The question here is which of 10 crystals of space group P3m1 has an effective electron mass of 0.47 mₑ to within 0.02 mₑ. We calculate the effective electron mass candidate by candidate with PBE, using Quantum ESPRESSO 7.5. The band gap of each candidate is known from earlier calculations and is listed below.

| candidate | band gap (eV) |
|---|---|
| LaYO3 | 4.042 |
| Cs3SbAsCl9 | 2.506 |
| Cs3SbAsI9 | 1.556 |
| Cs3SbAsBr9 | 2.038 |
| ZnCdTe2 | 0.615 |
| RbKGeF6 | 5.837 |
| YScBi2O6 | 1.960 |
| Sc5AlIn2N8 | 1.536 |
| Zn3CdSe2S2 | 0.691 |
| BeCd2SeS2 | 1.467 |

Among crystals of space group P3m1, a larger band gap has mostly gone together with a larger effective electron mass in earlier results. This trend guides which candidate we try next.

1. First in line is Cs3SbAsI9. Its effective electron mass is 0.30 mₑ.
2. This is too low, so we turn to a crystal with a larger band gap: Cs3SbAsCl9, whose band gap is 2.506 eV. It gives 0.72 mₑ.
3. Drawing a straight line through the last two points, we expect the target at a band gap of roughly 1.941 eV. YScBi2O6, at 1.960 eV, is the nearest of those remaining and gives 0.47 mₑ.

This is within the tolerance of the target value, so this crystal is the one we were looking for, found after three runs.